Selecting from crystals that contain gadolinium on the basis of maximum atomic spin moment

This study searches 8 crystals that contain gadolinium for a maximum atomic spin moment of 7.250 μB within 0.009 μB. Each candidate is evaluated in turn with PBEsol as implemented in the unnamed code. For each candidate, the mean nearest-neighbour distance is already available from earlier calculations and is reported below.

```
candidate   structure  mean nearest-neighbour distance (Å)
Gd2Ti2O7        Fd-3m                                2.022
GdAl2GaO6          Cm                                1.860
GdScCuO4         Cmcm                                2.026
Gd2O3           P-3m1                                2.297
LaGdCuO4         Cmcm                                2.139
ThGd2Fe9          R3m                                2.545
GdY5             Amm2                                3.483
Gd2GaAu2Sb      P-6m2                                2.792
```

Earlier results for crystals that contain gadolinium indicate that those with a larger mean nearest-neighbour distance mostly also have a larger maximum atomic spin moment, and this trend guides the choice of candidates.

1. For the first candidate, LaGdCuO4, the calculated maximum atomic spin moment is 6.764 μB.
2. With the value too low, a larger mean nearest-neighbour distance is sought, and GdY5 (3.483 Å) is selected. It returns 7.251 μB.

As this matches the target within the tolerance, the crystal sought has been found and the search terminates.